GaInTeSe (Ima2): matching a target mean nearest-neighbour distance by varying the biaxial strain in the (001) plane

The question was at which biaxial strain in the (001) plane the mean nearest-neighbour distance of GaInTeSe (Ima2) reached 2.725 Å, within 0.001 Å. We answered it with MACE-MPA-0 calculations in MACE 0.3.16. Runs were possible only at -0.75, 0, +0.75 and +1.5 %.

The first run was at 0 %. It gave 2.734 Å.

Stretching a crystal usually moves its atoms apart. The value so far was too high, so this fixed the side to search. We ran −0.75 % and obtained 2.725 Å.

The result was close enough to the target of 2.725 Å. The search ended after two runs.